Among 10 crystals of space group Immm, we seek one whose formation energy equals -2.9514 eV/atom within 0.1000 eV/atom. The formation energy is computed with LDA in VASP, for a single candidate per run.

The table below lists the mean nearest-neighbour distance of each candidate, known from earlier calculations.

\begin{tabular}{lr}
\hline
candidate & mean nearest-neighbour distance (Å) \\
\hline
VMo3 & 2.6540 \\
Hf3SiO8 & 1.8961 \\
ZrTi2C3 & 2.1642 \\
NiIr2 & 2.5854 \\
NiCu2 & 2.4533 \\
Zr2HfSe6 & 2.7316 \\
Ti2VC3 & 2.0918 \\
Nb2PtSi2 & 2.4661 \\
CaMg4O5 & 2.0855 \\
Zr2GeO6 & 2.0976 \\
\hline
\end{tabular}

Previous results for crystals of space group Immm suggest a rule we can use here: a larger mean nearest-neighbour distance mostly comes with a higher formation energy. We pick candidates accordingly.

We start with Nb2PtSi2 and obtain a formation energy of -0.7677 eV/atom. Too high. The next candidate should have a smaller mean nearest-neighbour distance, so we take CaMg4O5, whose mean nearest-neighbour distance is 2.0855 Å. Result: -3.1085 eV/atom. Linear estimate from the last two points: a mean nearest-neighbour distance of about 2.1110 Å. The closest remaining candidate is Zr2GeO6, at 2.0976 Å, and it yields -2.9914 eV/atom. That meets the target of -2.9514 eV/atom, so the search stops with this crystal.